## Finding the strain along [0001] under uniaxial stress that gives HfZn2SnO6 (R3) a chosen volume per atom

At which strain along [0001] under uniaxial stress does the volume per atom of HfZn2SnO6 (R3) reach 11.766 Å³, within 0.004 Å³? Calculations with SevenNet-l3i5 in SevenNet 0.13.0 answer this. Runs are possible at -1.5, -1, -0.5 and 0 %, and not at any setting in between.

The first run, at −1.5 %, gives 11.737 Å³. Here the value is too low, and stretching a crystal usually gives it more volume. This points to −0.5 % as the next setting, which yields 11.794 Å³.

Drawing a straight line through the two latest points puts the target at roughly −0.99 %. At −1 %, the nearest available setting, the result is 11.765 Å³. Since this falls within the tolerance, the search is complete after three runs.